Finding the pressure at which AlB7P2N6 (Pm) reaches a target lattice parameter c

To find the pressure that gives AlB7P2N6 (Pm) a lattice parameter c of 16.6662 Å (within 0.0400 Å), I ran a series of PBE+D3(BJ) calculations in VASP 6.6.1. Only the following settings can be run: 0, 0.5, 1 and 1.5 GPa.

The first run, at 0 GPa, gives 16.9497 Å. The value so far is too high. Since pressure usually shortens the lattice parameters, the next setting to try is 0.5 GPa, which gives 16.6602 Å. That is within the tolerance, so 0.5 GPa is the answer, with a value of 16.6602 Å. The search took two runs.